Among 9 crystals of space group P-3m1, the aim was to find one with a minimum direct gap of 0.655 eV, within 0.060 eV. Each candidate was calculated separately with PBEsol+D3(BJ) in SIESTA 5.4.2.

The mean atomic mass of each candidate was already known and is listed in the following table.

```json
[
  {"candidate": "In2SeS", "mean atomic mass (u)": 85.2},
  {"candidate": "CaMg2Bi2", "mean atomic mass (u)": 101.3},
  {"candidate": "MgAl2SiO6", "mean atomic mass (u)": 20.2},
  {"candidate": "SrMg2Bi2", "mean atomic mass (u)": 110.8},
  {"candidate": "CdH2O2", "mean atomic mass (u)": 29.3},
  {"candidate": "CaMg2As2", "mean atomic mass (u)": 47.7},
  {"candidate": "Ga2TeSe", "mean atomic mass (u)": 86.5},
  {"candidate": "SrMg2As2", "mean atomic mass (u)": 57.2},
  {"candidate": "Ba2MgO3", "mean atomic mass (u)": 57.8}
]
```

The choice was guided by earlier results for crystals of space group P-3m1, in which a higher mean atomic mass was mostly found together with a smaller minimum direct gap.

1. First, SrMg2As2 was calculated, giving a minimum direct gap of 1.694 eV.
2. The value was too high. The next candidate therefore had a higher mean atomic mass: CaMg2Bi2, with 101.3 u, which gave 0.619 eV.

Since this was close enough to 0.655 eV, this crystal was the one looked for and the search ended after two runs.